The task is to pick, from 14 point defects in crystals that contain iodine, a crystal whose change in volume per atom is −1.9 %, give or take 0.1 %. Each candidate is calculated in turn with PBE+D3(BJ), using Quantum ESPRESSO. The following table gives one value per candidate: its distance to the site's neighbours, as found in earlier calculations.

| candidate | crystal structure | defect | mean distance to neighbours (Å) |
|---|---|---|---|
| CdI2 | P3m1 | 4.17% Se | 2.72 |
| HgIBr | P-4m2 | 25% Te | 2.73 |
| BiI | C2/m | Pb-doped, cell of 24 atoms | 3.20 |
| BeI2 | Ibam | 10% B | 2.39 |
| SbSI | Pnma | Bi-doped, cell of 24 atoms | 2.75 |
| CuI | P3m1 | 16.7% Te | 2.59 |
| SbI4 | Imma | Pb-doped, cell of 30 atoms | 3.21 |
| CdHgI4 | P-4m2 | 6.25% Te | 2.77 |
| Bi2TeI | R-3m | 12.5% Br | 3.03 |
| MgCdI2Br2 | Pmm2 | 25% Te | 2.78 |
| BiSI | Pnma | Se-doped, cell of 24 atoms | 2.81 |
| Cd2Hg2I5Cl3 | Pmm2 | Au-doped, cell of 24 atoms | 2.73 |
| SbSeI | Pnma | Br-doped, cell of 24 atoms | 2.97 |
| Sb2SeSI2 | P2_1/m | 25% Pb | 3.11 |

Earlier results for point defects in crystals that contain iodine show that those with a larger distance to the site's neighbours mostly have a larger change in volume per atom as well. We can use this to guide our choice among the candidates.

1. The first candidate is Pb-doped SbI4. Its change in volume per atom comes out as 1.4 %.
2. To bring the value down, a crystal with a smaller distance to the site's neighbours is needed. CuI with 16.7% Te, with a distance to the site's neighbours of 2.59 Å, gives −1.9 %.

This lies close enough to −1.9 %, so the search ends with this crystal after two runs.